For Fe5Si3 (P6_3/mcm), the question was which biaxial strain in the (0001) plane would bring the mean nearest-neighbour distance to 2.292 Å, within 0.002 Å. Runs with CHGNet 0.3.0 in the chgnet package were made to settle it. Runs could be carried out only at -2, -1, 0, +1 and +2 %, so the search was restricted to these settings.

A first run was made at -2 %. It gave 2.282 Å. Given a value that was too low, and given that stretching a crystal usually moves its atoms apart, the search moved to -1 %. The calculation returned 2.293 Å. This fell within the tolerance, so the search was complete after two runs.